Mean nearest-neighbour distance of Hf3GeO8 (Pmm2) as a function of pressure

The pressure at which the mean nearest-neighbour distance of Hf3GeO8 (Pmm2) reaches 1.9357 Å, within 0.0005 Å, is sought by calculations with PET-OMAD-S+D3(BJ) in UPET. Calculations can be carried out at 0, 3, 6 and 12 GPa and at no other settings.

A first run is made at 0 GPa and gives 1.9406 Å. The value obtained so far is too high. Since pressure usually brings the atoms closer together, 3 GPa was run next, and 1.9381 Å was obtained. From a straight line through the two most recent results, the target is expected near 5.9 GPa. At 6 GPa, the closest available setting, 1.9358 Å is obtained. This is within the tolerance, and the search ends after three runs.